Searching crystals of space group C2/m for a chosen maximum zone-centre phonon frequency without LO shift

This search goes through 12 crystals of space group C2/m to find a maximum zone-centre phonon frequency without LO shift of 640.17 cm⁻¹, within 20.00 cm⁻¹. One candidate is calculated at a time, using GFN1-xTB in tblite 0.8.0.

The table below gives the mean atomic mass of each candidate, known in advance.

| candidate | mean atomic mass (u) |
|---|---|
| Ti5MoC6 | 34 |
| Si3Ge2 | 46 |
| CdPb5Se6 | 135 |
| Ti2MoSnS8 | 47 |
| Ge | 73 |
| Ru3PbO8 | 53 |
| B3AsN2 | 23 |
| Ga4SnO8 | 40 |
| ZrTi6N7 | 34 |
| ZnGa4CdO8 | 42 |
| HfV3C4 | 47 |
| CrW7 | 167 |

Earlier results for crystals of space group C2/m show that those with a higher mean atomic mass mostly have a lower maximum zone-centre phonon frequency without LO shift. This guides the choice of the next candidate. The first candidate is Ge. Its maximum zone-centre phonon frequency without LO shift comes out as 245.51 cm⁻¹. The result is below the target. A crystal with a lower mean atomic mass is next, B3AsN2 at 23 u, and it gives 1273.59 cm⁻¹. A straight line through the last two results puts the target at a mean atomic mass of about 54 u. Of the remaining candidates, Ru3PbO8 comes nearest, with 53 u, and gives 633.42 cm⁻¹. That settles it: this is the crystal that was looked for.